At which strain along [0001] under uniaxial stress does SnSe2 (CdI2 type) attain a volume per atom of 25.610 Å³, within a tolerance of 0.020 Å³? Calculations with MACE-MPA-0+D3(BJ) in MACE are used to answer this. Runs can be carried out at -2.25, -1.5, -0.75 and 0 % only.

A first calculation is carried out at 0 %. It gives 25.769 Å³. With the value too high, the relation that stretching a crystal usually gives it more volume determines the side on which to continue. The run at -0.75 % returns 25.599 Å³.

As this lies within the tolerance, the search terminates here. Interpolation between the calculated points places the exact value of 25.610 Å³ at approximately -0.701 %.